Finding the share of Zn replaced by Cd at which the mean nearest-neighbour distance of ZnS (P6_3mc) is 2.53 Å, within 0.01 Å, took several Stillinger-Weber calculations in LAMMPS 22 Jul 2025, which I describe below. I should add that I can only run the calculations at 0, 37.5, 62.5, 87.5 and 100 % and at nothing in between.

At 0 %, the first calculation came out at 2.34 Å. Because the run at the end of the range already gave too low a value, the remaining candidates all lay on one side of it. Of those, 37.5 % was next, and it gave 2.38 Å. That step went the right way but not far enough, so I went further on to 62.5 %, which gave 2.42 Å.

This was in the right direction but still short, so I continued to 87.5 % and got 2.48 Å. Going on in the same direction, to 100 %, seemed the natural next step, since the last one had not gone far enough. The result there was 2.53 Å. This run, at 100 %, gave 2.53 Å, which is close enough to 2.53 Å, and so five runs were enough.